**Search among crystals that contain yttrium for a target volume per atom**

Runs with PBE in VASP are used to find a crystal with a volume per atom of 12.2 Å³, within 0.5 Å³. There are 10 crystals that contain yttrium to choose from, and they are calculated one at a time. The following table gives the mean atomic mass of each candidate, known beforehand.

```
candidate        structure  mean atomic mass (u)
YPtSb         half-Heusler                   135
Y3Ti2AlO9            P-3m1                    36
LaY3P4              I4/mmm                    66
Y2GaIn2As             Amm2                    92
YTlSeO                Pmm2                    97
YGaAu             P6_3/mmc                   119
YMn6Si3Ge2Sn         P-6m2                    59
Y2GaInN4             P-42m                    52
Y3Fe5Ge               Imma                    69
YNbV5Sn6              Cmm2                    88
```

Within crystals that contain yttrium, the volume per atom is mostly larger where the mean atomic mass is higher. This rule from earlier results directs the search.

The first candidate is Y2GaIn2As. Its volume per atom comes out as 23.6 Å³. The result is too high. So the search turns to a lower mean atomic mass. The choice is Y3Ti2AlO9, at 36 u. Its result is 11.3 Å³. A straight line through the last two results puts the target at a mean atomic mass of about 40 u. Among the remaining candidates, Y2GaInN4 comes nearest, at 52 u. It gives 16.0 Å³. The mean atomic mass of the wanted crystal is expected between 36 u and 52 u. This follows from the results so far and the rule used in the search. No untried candidate falls between these values. The search closes after three runs. The nearest result is that of Y3Ti2AlO9, at 11.3 Å³.